Which of 13 crystals that contain tantalum had a transverse speed of sound of 4.103 km/s, within 0.070 km/s? To find out, we calculated the transverse speed of sound of one candidate at a time, using PET-OMat-S in UPET. We began by looking up the volume per atom of each candidate, which earlier calculations had already provided. These values are collected here.

\begin{tabular}{lr}
\hline
candidate & volume per atom (Å³) \\
\hline
TaNi6Si3Ge3 (P-6m2) & 12.729 \\
TaMnAlRh (F-43m) & 14.158 \\
TaNi3 (I4/mmm) & 12.312 \\
TiTaCo3Ru3 (P4mm) & 13.194 \\
Zr4Ta2NiGe2 (Amm2) & 18.587 \\
Ta2CoCuSn2 (P3m1) & 17.087 \\
TaNbW2 (F-43m) & 17.065 \\
Ta8CoNi3 (P422) & 15.595 \\
TiTaSi2 (Pmm2) & 15.421 \\
TiTaCu2 (Pmmm) & 14.687 \\
TiTa2NbO8 (C2/m) & 11.867 \\
TaW2MoC4 (Amm2) & 10.752 \\
TaCrMo2P4 (Pmm2) & 14.324 \\
\hline
\end{tabular}

Among crystals that contain tantalum, a larger volume per atom had mostly gone together with a lower transverse speed of sound in earlier results. This pattern helped us decide which candidate to try.

We started with TaMnAlRh. Its transverse speed of sound was 3.313 km/s.

The last value was too low, so we looked for a smaller volume per atom. With 11.867 Å³, TiTa2NbO8 fit, and it gave 3.467 km/s.

The result was below the target. We therefore picked TaW2MoC4, with a smaller volume per atom of 10.752 Å³, and got 4.107 km/s.

This crystal met the target of 4.103 km/s within the tolerance, so we stopped.